**Biaxial strain in the (001) plane needed for a chosen volume per atom in V5O9 (P-1)**

Target: a volume per atom of 9.925 Å³ for V5O9 (P-1), within 0.020 Å³. Setting: biaxial strain in the (001) plane. Method: PBEsol in the unnamed plane-wave code. The available settings are limited to 0, +0.8, +1.6 and +2.4 %.

First up is +0.8 %, giving 9.891 Å³.

The current value is too low. It is known that stretching a crystal usually gives it more volume, so +1.6 % is the sensible next setting. It gives 9.984 Å³. No setting hits the target. +0.8 % and +1.6 % are neighbouring settings whose results bracket 9.925 Å³, but neither is within tolerance. The closer one is +0.8 %, at 9.891 Å³, and a straight line between the two results crosses 9.925 Å³ at about +1.09 %.